### Target formation energy in crystals of space group Cm: candidate search

Search among 10 crystals of space group Cm for a formation energy of -0.4543 eV/atom, within 0.0090 eV/atom. Method: revPBE in GPAW, one candidate per run.

Candidates and their known mean atomic mass:

| candidate | mean atomic mass (u) |
|---|---|
| Al6Ga2As7P | 53.55 |
| AlGaIn4As2P4 | 69.14 |
| HfCd2SiO6 | 52.74 |
| Al8As7P | 48.21 |
| AlIn2AsP2 | 65.58 |
| Al2Ga6As7P | 64.23 |
| Ga8As7P | 69.58 |
| GaIn2AsP2 | 72.71 |
| AlIn3N4 | 53.43 |
| Al5Ga3As7P | 56.22 |

Among crystals of space group Cm, a higher mean atomic mass mostly goes with a higher formation energy, according to earlier results. The search uses this.

The search begins with Al6Ga2As7P, which gives -0.4703 eV/atom. Below target. Al5Ga3As7P, whose mean atomic mass is higher at 56.22 u, gives -0.4529 eV/atom. This crystal matches the target of -0.4543 eV/atom. The search ends after two runs.